The question is which of 9 crystals of space group C222 that contain oxygen has a maximum zone-centre phonon frequency without LO shift of 745.1 cm⁻¹, to within 8.0 cm⁻¹. We answer it with MACE-MPA-0 calculations in MACE 0.3.16, one candidate at a time. Earlier calculations provide the bulk modulus for every candidate, as the following table shows.

\begin{tabular}{lr}
\hline
candidate & bulk modulus (GPa) \\
\hline
HfNb2O6 & 50 \\
Ge3Sn9O16 & 61 \\
Ti2NbO6 & 67 \\
ZrHfMo2O8 & 160 \\
Zr2HfTaO8 & 151 \\
Ti3NbO8 & 137 \\
ZrHfGe2O8 & 167 \\
ZrHf2NbO8 & 148 \\
HfSiGe2O8 & 170 \\
\hline
\end{tabular}

The choice follows a trend from earlier results for crystals of space group C222 that contain oxygen: those with a higher bulk modulus mostly show a higher maximum zone-centre phonon frequency without LO shift. The first candidate, ZrHfMo2O8, gives 711.1 cm⁻¹. Since the result is too low, the next candidate has a higher bulk modulus. For HfSiGe2O8 (170 GPa), we obtain 839.0 cm⁻¹. The straight line through the last two results meets the target at a bulk modulus of about 163 GPa, so ZrHfGe2O8, with 167 GPa, comes next. It gives 800.3 cm⁻¹. Search terminated without result. From the results so far and the search rule, the sought crystal should have a bulk modulus between 160 GPa and 167 GPa. None of the untried candidates falls in this interval. Closest value obtained: 711.1 cm⁻¹, for ZrHfMo2O8.